Task: find the strain along [100] under uniaxial stress that brings the mean nearest-neighbour distance of ZrTiPb2O6 (P4mm) to 2.0752 Å. The result may deviate by 0.0008 Å. We compute with PBE in VASP. Only the following settings can be computed: -1, 0, +1 and +2 %.

The first run is at 0 %. It gives 2.0681 Å.

The value so far is too low. We know that stretching a crystal usually moves its atoms apart. The next setting is therefore +1 %. It gives 2.0732 Å.

This moved toward the target but did not reach it. The next setting is +2 %, beyond the last. It yields 2.0774 Å.

No available setting meets the target of 2.0752 Å. It falls between the results for +1 % and +2 %. These two settings are neighbours. Neither is close enough. The nearer one is +1 % at 2.0732 Å. Linear interpolation puts the target near +1.5 %.